## The lattice parameter c of ScTaPb2O6 (P4/mmm) as a function of the pressure

Using SevenNet-0 in SevenNet, we seek the pressure for which the lattice parameter c of ScTaPb2O6 (P4/mmm) comes to 8.245 Å, allowing a tolerance of 0.008 Å. Only the settings 0, 2, 4 and 8 GPa were available for the calculations, and any answer must be drawn from them.

At 0 GPa, the initial run gives 8.266 Å. The value so far was too high. Because pressure usually shortens the lattice parameters, the next run used 4 GPa, which gave 8.186 Å. The results at 0 GPa and 4 GPa enclose the target, so 2 GPa, between them, is tried next. It yields 8.225 Å. The search ended without a match. The target of 8.245 Å lies between the results for 0 GPa and 2 GPa, which are adjacent among the available settings, yet both miss it by more than the tolerance. The nearest result is 8.225 Å, for 2 GPa, and linear interpolation places the target at about 1.0 GPa.